## Search over share of Pb replaced by Sn for a chosen lattice parameter a of CsPbI3 (Pnma)

The question for this entry: at which share of Pb replaced by Sn does the lattice parameter a of CsPbI3 (Pnma) reach 10.8423 Å, within 0.0020 Å? We answer it with PET-OMat-S calculations in UPET 0.3.1. Calculations can be done at 0, 25, 50, 75 and 100 %, and at no other setting.

A first calculation at 75 % yields 10.8551 Å. Too high, but one point says nothing about the direction. A second run at 25 % gives 10.8813 Å. A linear estimate from the last two runs points to about 99 %. We run at the closest available setting, 100 %, and get 10.8412 Å. This is within the tolerance, and the search is complete after three runs.